Using PBE+D3(BJ) in the unnamed plane-wave code, I searched for the pressure at which Ta2Mo2O11 (R-3m) has a mean nearest-neighbour distance of 1.8107 Å, within 0.0008 Å. Calculations are possible at 0, 2, 4 and 8 GPa only, and at no other setting.

At 0 GPa, the first run gives 1.8123 Å.

So far the value is too high. Since pressure usually brings the atoms closer together, I moved to 4 GPa, which gives 1.8049 Å.

Since the target falls between the results at 0 GPa and 4 GPa, the next run was at 2 GPa, between the two. The result is 1.8083 Å.

I stopped without a setting that matches. The target, 1.8107 Å, falls between the results at 0 GPa and 2 GPa, which are adjacent, and neither is close enough. The nearest result belongs to 0 GPa and is 1.8123 Å. Joining the two results by a straight line, I estimate that 1.8107 Å would be reached at about 0.8 GPa.